At which share of N replaced by P does the lattice parameter a of ZnCN2 (I-42d) reach 8.75 Å, within 0.10 Å? This is answered with PBEsol calculations in VASP. The calculations are limited to 0, 12.5, 50 and 100 %, and no other settings are possible.

Starting at 50 %, the value comes out as 10.08 Å. The result lies above the target. To find the direction, a second point is calculated at 12.5 %. It gives 9.15 Å.

Not far enough yet. The next setting, 0 %, lies further in the same direction and gives 8.78 Å. That is within tolerance: 0 % gives 8.78 Å, after three runs in all.

The following table sets out each of these runs in the order in which it was made.

| share replaced (%) | a (Å) |
|---|---|
| 50 | 10.08 |
| 12.5 | 9.15 |
| 0 | 8.78 |